## Adjustment of strain along [0001] under uniaxial stress to reach the required uniaxial stress of BaTiO3 (R3m)

Objective: find the strain along [0001] under uniaxial stress at which the uniaxial stress of BaTiO3 (R3m) reaches -7.23 GPa, within 0.60 GPa. Method: PBE calculations in SIESTA. The accessible settings are limited to -3, -1.5, +1.5 and +3 %.

The first run, at -1.5 %, gives -3.18 GPa. Value so far: too high. Known behaviour: more stretching needs more tensile stress. Next setting: -3 %, result -7.04 GPa. The target of -7.23 GPa is met within tolerance, and the search stops here.